### Solution: choosing the pressure that gives Y2Sc2AlN5 (R3m) its wanted change in volume per atom

For Y2Sc2AlN5 (R3m), find the pressure at which the change in volume per atom comes to -6.6 % within 0.3 %. Each run is a calculation with PET-OMat-S+D3(BJ) in UPET 0.3.1. At settings other than 5, 10, 15 and 20 GPa, no runs are possible.

The first run, at 10 GPa, gives -4.7 %. Too high so far. A second run at 5 GPa, needed to see the direction, gives -2.5 %. By a linear estimate from the last two runs, the target lies near 14.3 GPa. The closest setting available, 15 GPa, gives -6.6 %. Since this lies within the tolerance of the target value, no further runs are needed.